Candidates: 12 crystals of space group R-3 that contain oxygen. Target minimum direct gap 1.57 eV ± 0.10 eV. One calculation per candidate, PBE, VASP.

Candidates with their formation energy, as calculated before:

```
candidate  formation energy (eV/atom)
MoSiH2O6                      -1.5153
Y6WO12                        -3.3731
CaLa2TiO6                     -3.2859
La2TiZnO6                     -2.9817
CaSnO3                        -2.2658
CaZrO3                        -3.3234
Li6MoO6                       -2.0392
Y6MoO12                       -3.3157
Na2BiPO6                      -1.3894
ScGaO3                        -2.6434
Na2TaNbO6                     -2.6001
NaSbO3                        -1.6475
```

The choice of candidates relies on earlier results for crystals of space group R-3 that contain oxygen, in which a higher formation energy has mostly come with a smaller minimum direct gap. The first candidate, CaZrO3, gives 4.82 eV. Above target. The next candidate, Na2BiPO6, has a higher formation energy of -1.3894 eV/atom and returns 0.47 eV. From the last two results, linearly, target at formation energy ≈ -1.8785 eV/atom. Li6MoO6 comes closest with -2.0392 eV/atom and gives 2.55 eV. A line through the last two points gives formation energy near -1.7330 eV/atom. NaSbO3, at -1.6475 eV/atom, is nearest. Result 2.78 eV. NaSbO3 moved the result away from the target, against the rule of thumb. Formation energy does not decide alone. Search continues. To bring the value down, we take MoSiH2O6, a crystal with a higher formation energy of -1.5153 eV/atom. The result is 1.62 eV. That meets the target of 1.57 eV, so this crystal is the one looked for. Stopped after five runs.